Finding the biaxial strain in the (0001) plane at which the mean nearest-neighbour distance of Al2Ga3SbAs4 (R3m) is 2.4725 Å, within 0.0006 Å, took several PET-MAD-S 1.6 calculations in UPET, which I describe below. The settings open to us are -1.6, -0.8, 0, +0.8 and +1.6 %, and no other values can be run.

The first run, at 0 %, gave 2.4740 Å. Since the value was too high and stretching a crystal usually moves its atoms apart, the sensible next step was −1.6 %. It gave 2.4661 Å. I then tried −0.8 %, between −1.6 % and 0 %, since the target lies between the results at those two settings. The result was 2.4709 Å. No setting reached the target in the end. −0.8 % and 0 % are neighbours among the available settings, and 2.4725 Å lies between their results, yet neither result falls within the tolerance. The closer of the two is 0 %, with 2.4740 Å, and a straight line between them reaches the target at about −0.39 %.